To find which of 11 crystals that contain antimony has an effective hole mass of 0.09 mₑ within 0.01 mₑ, candidates are calculated singly with r2SCAN in VASP. The crystal structures were relaxed beforehand with PBEsol. The table lists the band gap of each candidate from earlier calculations.

| candidate | band gap (eV) |
|---|---|
| Ca4SbPO (Cmcm) | 1.4 |
| Ga3SbAsP (Imm2) | 0.7 |
| AlGa2SbAs2 (Cm) | 0.7 |
| In3SbP2 (Imm2) | 0.4 |
| AlGaSbAs (R3m) | 0.8 |
| Al2GaInSb4 (Cm) | 0.8 |
| K3Sb2Cl9 (P321) | 2.6 |
| Al4GaSb5 (R3m) | 1.0 |
| Na9SbP2 (Immm) | 1.2 |
| Ca4SbPO (Amm2) | 1.4 |
| LiSbTeO (R3m) | 0.9 |

Earlier results for crystals that contain antimony show that those with a larger band gap mostly have a larger effective hole mass. This trend guided the choice of candidates.

For Ga3SbAsP, the first candidate, the effective hole mass comes out as 0.12 mₑ.

Too high, so the search moves to a smaller band gap. In3SbP2, with 0.4 eV, gives 0.09 mₑ.

This crystal satisfies the target, and no further candidates are needed.